## Matching a wanted formation energy within a set of crystals of space group Cmcm that contain carbon

The task is to find a crystal with a formation energy of -0.397 eV/atom, within 0.020 eV/atom. There are 9 crystals of space group Cmcm that contain carbon to choose from. We calculate them one by one with PBE in VASP. Below is the volume per atom of each candidate, as found in earlier calculations.

```
candidate	volume per atom (Å³)
V3PC	11.4
V2CrGeC	12.0
Pr3CrB5C2	13.1
Tm3Co2Ni2C7	9.9
TmMn2GeC	14.0
LuRe2SiC	15.4
Tb3VB5C2	11.4
SmNi2SiC	13.8
Co3AsC	10.5
```

Earlier results for crystals of space group Cmcm that contain carbon show a pattern. Those with a larger volume per atom mostly have a lower formation energy. We use this to choose the next candidate.

The first candidate is LuRe2SiC. Its formation energy comes out as -0.431 eV/atom.

This lies below the target. So we move to a smaller volume per atom. TmMn2GeC has 14.0 Å³ and gives -0.407 eV/atom.

This is the crystal we want. It took two runs to find it.